Calculations with AM05 in SIESTA are run on 10 crystals of three elements in turn. The aim is a longitudinal speed of sound of 9.191 km/s. The tolerance is 0.300 km/s. The following table lists the mean atomic mass of the candidates, which is already known.

```
candidate  structure  mean atomic mass (u)
GaBP2          P-4m2                  35.6
CdCuS2          P3m1                  60.0
GaB3P4         P-43m                  28.3
CuAgBr2        P-4m2                  82.8
K4HI3          Pm-3m                  67.3
BaMg2Sb2       P-3m1                  85.9
Mg2SeS         P-4m2                  39.9
CsK2P        Heusler                  60.5
Ga2InSb3        Imm2                 103.3
TiSiO4         I-4m2                  23.3
```

Earlier results cover crystals of three elements. They show that a higher mean atomic mass mostly comes with a lower longitudinal speed of sound. The workflow uses this to pick candidates.

Candidate one is K4HI3. It yields 2.692 km/s.

The target is higher than this result. The next choice is TiSiO4, whose mean atomic mass is lower, at 23.3 u. It gives 9.311 km/s.

The sought crystal has been found. No further candidates are checked.